Among 12 crystals of space group P-42m, one is sought whose band gap lies within 0.070 eV of 1.721 eV. Each candidate is calculated in turn with PBE in CP2K 2026.2.

The volume per atom of each candidate is known from earlier calculations and is listed below.

| candidate | volume per atom (Å³) |
|---|---|
| AlGa2AsN4 | 12.59 |
| TaSiGe4Pb2 | 28.15 |
| YScAl2N4 | 13.42 |
| YGa2InN4 | 14.49 |
| YAlGa2N4 | 13.10 |
| ScAl2GaN4 | 11.91 |
| TiSi2Ge4Sn | 24.74 |
| Zr3HfS8 | 20.76 |
| ZrHf3S8 | 20.51 |
| Y2ScAlN4 | 15.30 |
| ZrHf2TiS8 | 20.07 |
| MgZn5As4 | 21.85 |

Within crystals of space group P-42m, the volume per atom and the band gap have so far tended to move in opposite directions, those with a larger volume per atom mostly having a smaller band gap. This informs the selection.

The first candidate is TaSiGe4Pb2, and its band gap comes out at 0.000 eV.

Since the value lies below the target, Y2ScAlN4 is chosen for its smaller volume per atom of 15.30 Å³. Its result is 0.854 eV.

The result falls short of the target. The next candidate therefore has a smaller volume per atom: ScAl2GaN4 (11.91 Å³), which gives 2.871 eV.

Estimate (straight line through the last two results): volume per atom about 13.84 Å³. Nearest remaining: YScAl2N4 (13.42 Å³). Result: 1.756 eV.

That identifies the crystal in question, and the search stops here.